Here we have 12 crystals that contain gallium, and we want the one whose mean nearest-neighbour distance is 2.581 Å, within 0.030 Å. We'll compute mean nearest-neighbour distance candidate by candidate with AM05 in VASP. We start from the mean atomic mass of each candidate, which is already known:

```
candidate,mean atomic mass (u)
GaNi (CsCl type),64
TaNbGaCo3 (P-6m2),87
GaP (wurtzite),50
YGa2 (P6/mmm),76
Y3GaN4 (R-3m),49
Nb6GaPt (Pm-3),103
GaInCu2O4 (P-3m1),47
LaGa3Pt (I4mm),109
Ga3CuP2S2 (P-4m2),50
Ga2Au (CdI2 type),112
GaN (P6_3/mmc),42
Cr2Ga (I4/mmm),58
```

So to pick the next candidate, we lean on what earlier results show for crystals that contain gallium: those with a higher mean atomic mass mostly have a larger mean nearest-neighbour distance.

1. Starting with Cr2Ga, the result is 2.435 Å.
2. This is too low. A crystal with a higher mean atomic mass is next. This is YGa2, with a mean atomic mass of 76 u. It gives 2.648 Å.
3. A straight line through the last two results puts the target at a mean atomic mass of about 70 u. The closest remaining candidate is GaNi, at 64 u, and it gives 2.486 Å.

If you put the results so far next to the rule that guided the search, the window for mean atomic mass is 64 u to 76 u. That's where the crystal we're after should be. The trouble is that none of the remaining candidates lands there. Our nearest result is for YGa2: 2.648 Å.